## Searching among crystals that contain copper for a target maximum zone-centre phonon frequency without LO shift

This search goes through 11 crystals that contain copper looking for a maximum zone-centre phonon frequency without LO shift of 351.75 cm⁻¹ (tolerance 5.00 cm⁻¹). Each candidate is calculated on its own, using PBEsol in the unnamed plane-wave code. Here is the mean atomic mass for every candidate, known before the search:

```
candidate	structure	mean atomic mass (u)
InCuAg2	I-4m2	99
TiNbCu	P4/nmm	68
Ga2Cu2Te3S	C2	85
NiCu4Sn	C2	72
FeCu3	Cu3Au type	62
CuS	P4_2/mmc	48
NbCu2	Immm	73
TiCuAg2	P3m1	82
BaNiCu2	R3m	81
CuAg2C3S3N3	Cm	38
Cu2PdSn	P-6m2	88
```

In earlier results for crystals that contain copper, those with a higher mean atomic mass mostly showed a lower maximum zone-centre phonon frequency without LO shift. So we lean on the mean atomic mass when choosing.

BaNiCu2 goes first and gives 247.06 cm⁻¹.

That falls short. Trying a lower mean atomic mass with NbCu2 (73 u) gives 231.53 cm⁻¹.

Not what the rule of thumb predicted: NbCu2 is further off. Mean atomic mass isn't everything here. On to the next. As the value is below the target, TiNbCu is tried next, having a lower mean atomic mass (68 u). It yields 271.88 cm⁻¹.

Drawing a straight line through the two latest points suggests a mean atomic mass near 58 u. So next is FeCu3 (62 u): 255.48 cm⁻¹.

That went the wrong way for FeCu3. Mean atomic mass clearly isn't the whole story, but the search goes on. Since the result is too low, the next candidate has a lower mean atomic mass: CuS, at 48 u, giving 351.07 cm⁻¹.

This one fits 351.75 cm⁻¹ within the tolerance, so the search ends here after five runs.